To identify which of 10 crystals of space group Cm that contain phosphorus reaches a Young's modulus of 65.3 GPa within 7.0 GPa, the Young's modulus is calculated candidate by candidate with PET-OMat-S as implemented in UPET.

For each candidate, the mean nearest-neighbour distance obtained in earlier calculations is given in the table below.

| candidate | mean nearest-neighbour distance (Å) |
|---|---|
| Ga5As2P3 | 2.40 |
| In4SbAsP2 | 2.63 |
| AlIn5As3P3 | 2.56 |
| Nb2AsP | 2.57 |
| K4Na2Al2As3P | 2.85 |
| ScAlInBP4 | 2.23 |
| Al4As3P | 2.44 |
| In4AsP3 | 2.59 |
| Ta3Nb3AsP5 | 2.55 |
| Al5Sb2As2P | 2.49 |

The choice of candidates was guided by earlier results for crystals of space group Cm that contain phosphorus, according to which those with a larger mean nearest-neighbour distance mostly show a lower Young's modulus. A value of 271.9 GPa is found for the first candidate, Ta3Nb3AsP5. The value is too high, and In4SbAsP2, having a larger mean nearest-neighbour distance of 2.63 Å, is therefore examined. It gives 63.9 GPa. The target of 65.3 GPa is reached within the tolerance, and the search was completed after two runs with this crystal.